## Screening crystals of four elements for a target mean nearest-neighbour distance

The mean nearest-neighbour distance of 13 crystals of four elements is calculated one by one with MACE-MPA-0 (MACE 0.3.16) until one reaches 1.512 Å within 0.050 Å.

Candidates with their known mean atomic mass:

| candidate | mean atomic mass (u) |
|---|---|
| MgAg2C2O6 (R-3) | 32.7 |
| CaCu2SnSe4 (I-4) | 75.2 |
| LuSc3AlN5 (R3m) | 40.7 |
| MgPbSeS (R3m) | 85.6 |
| Cu2H2SO (Pm) | 29.5 |
| Sn3TeSeS (P3m1) | 99.1 |
| LaNbPb2O6 (Pmm2) | 74.2 |
| Zn2BeTeS2 (Imm2) | 55.2 |
| InBSbAs (Pmm2) | 80.6 |
| SrLuGaO4 (I4mm) | 56.6 |
| ScMnBC (P4mm) | 30.7 |
| HfW2CN2 (P-3m1) | 97.7 |
| LaZnAgAs2 (P3m1) | 92.4 |

The choice of candidates relies on earlier results for crystals of four elements, in which a higher mean atomic mass has mostly come with a larger mean nearest-neighbour distance.

LuSc3AlN5 first. Result 2.226 Å. Above target, so lower mean atomic mass next: Cu2H2SO, mean atomic mass 29.5 u, gives 1.481 Å. Accepted as the crystal looked for. Total: two runs.